### The biaxial strain in the (001) plane at which ThB6 (Pm-3m) reaches the wanted in-plane stress

The aim was an in-plane stress of −8.536 GPa for ThB6 (Pm-3m), within 0.800 GPa, by adjusting the biaxial strain in the (001) plane. All runs were MACE-MPA-0 calculations in MACE 0.3.16. The set-up only allows runs at -1.6, -0.8, +0.8 and +1.6 %, so I can't check any intermediate values.

I started at −0.8 %, which gave −4.027 GPa.

Because more stretching needs more tensile stress, a value that is too high tells you which side of the range to search. I therefore went to −1.6 % and got −8.497 GPa.

That falls within the tolerance, so no further runs were needed.